Ge (diamond): which biaxial strain in the (110) plane gave the density we were after

We used Quantum ESPRESSO with PBEsol to work out which biaxial strain in the (110) plane gave Ge (diamond) a density of 5.52 g/cm³, allowing 0.01 g/cm³ either way. Only the settings -3, -2, -1 and 0 % are admissible for the calculations.

The first run, at 0 %, gave 5.29 g/cm³. Since stretching a crystal usually lowers its density, and our value was too low, we went to -2 % next. It came out at 5.45 g/cm³. From the last two runs, a linear estimate gave about -2.9 %. We could not run exactly there, so we took -3 % and got 5.52 g/cm³. This was close enough to 5.52 g/cm³, so no further runs were needed.